Calculations with PBE in SIESTA 5.4.2 are used to determine the biaxial strain in the (0001) plane at which Al2PN (P3m1) attains a strain normal to the plane of 0.6 %, to within 0.1 %. At our disposal are runs at the settings -2.4, -1.2, +1.2 and +2.4 % and at no others, and it is within this set that the answer has to be found.

At +1.2 %, the starting point, the result is -0.6 %.

It is known that a crystal that is stretched in a plane usually gets thinner across it. With the current value too low, this fixes the side on which the search must continue, and the run with -2.4 % returned 1.3 %.

The last two runs, joined by a straight line, suggest that the target is reached at about -1.1 %. We therefore take -1.2 %, the nearest setting, and obtain 0.6 %.

This lies within the tolerance, and the search ends here.